### Formation energy across crystals that contain lead: a targeted search

With PBEsol in VASP 6.6.1, 12 crystals that contain lead are calculated one at a time until a formation energy within 0.10 eV/atom of -0.50 eV/atom is found.

The candidates and their volume per atom, as obtained in earlier calculations, are set out below.

```
candidate      structure  volume per atom (Å³)
Cs2Pb2I3Cl3        P-4m2                42.504
CaZr3Pb2O9          Amm2                14.323
ZrTiSnPbO6           R3m                13.327
Mn3Ge2Pb          P6/mmm                15.782
GePb         zinc blende                31.970
Ca2Sn5Pb            Pmmm                26.318
Sr2RuPbO6           I4/m                13.770
SnPbO3               R3c                13.643
GaPb                C2/m                24.087
La8SnPb5             I-4                33.073
Cd3PbF8            Pm-3m                13.993
ZnPb2Se3            P3m1                31.336
```

For crystals that contain lead, previous results show that the formation energy is mostly higher where the volume per atom is larger. The next candidate is chosen with this in mind. The calculation of Cd3PbF8, as first candidate, yields -2.21 eV/atom. Since the value lies below the target, GePb is chosen for its larger volume per atom of 31.970 Å³. Its result is 0.28 eV/atom. The last two results, taken on a straight line, point to a volume per atom of about 26.339 Å³. The next candidate is therefore Ca2Sn5Pb (26.318 Å³), giving -0.45 eV/atom. The result matches the target of -0.50 eV/atom, so this crystal is the one looked for, found after three runs.